# Finding the pressure at which Rh (fcc) reaches a target mean nearest-neighbour distance

The task is to tune the pressure for Rh (fcc) until its mean nearest-neighbour distance is 2.66 Å, give or take 0.01 Å. Each run is a GFN1-xTB calculation in tblite. The available settings are 0, 5, 10 and 15 GPa. No other values can be run.

Starting at 0 GPa gives 2.72 Å. We try 10 GPa next, because the value is too high and pressure usually brings the atoms closer together. The run gives 2.68 Å. The linear estimate from the last two runs is about 15.0 GPa. We take 15 GPa, the closest available setting. The result is 2.66 Å. This is within the tolerance. The search ends after three runs.